**Adjustment of biaxial strain in the (0001) plane to reach a chosen in-plane stress for Zr5Sn3Se (P6_3/mcm)**

At which biaxial strain in the (0001) plane the in-plane stress of Zr5Sn3Se (P6_3/mcm) reaches -2.0 GPa, within 0.4 GPa, is determined below by a series of PET-OMAD-S calculations in UPET. The available runs are restricted to the settings -1.6, -0.8, +0.8 and +1.6 %.

A first calculation at +1.6 % gives 3.7 GPa.
It is known that more stretching needs more tensile stress. With the present value too high, the appropriate next setting is -0.8 %, and it gives -2.0 GPa.
With this result the target of -2.0 GPa is met within the tolerance, and the search ends.